## GaN (zinc blende): finding the thickness of a film with (110) faces that gives the wanted band gap

At what thickness of a film with (110) faces does the band gap of GaN (zinc blende) reach 1.678 eV, within 0.004 eV? We answer this with PBE calculations in GPAW 26.7.0. The geometry of each crystal was relaxed earlier, using PBEsol. Pick from 4.9, 8.1, 11.3 and 14.6 Å. Those are the only settings we can run.

First run: at 4.9 Å, we get 1.343 eV. Since the first setting was at the end of the list and gave a value that is too low, the remaining settings all lie on one side. We take 11.3 Å. The result is 1.666 eV. Right direction, not far enough. We continue to 14.6 Å and get 1.677 eV. At 14.6 Å, the value is 1.677 eV. That meets the target of 1.678 eV. It took three runs.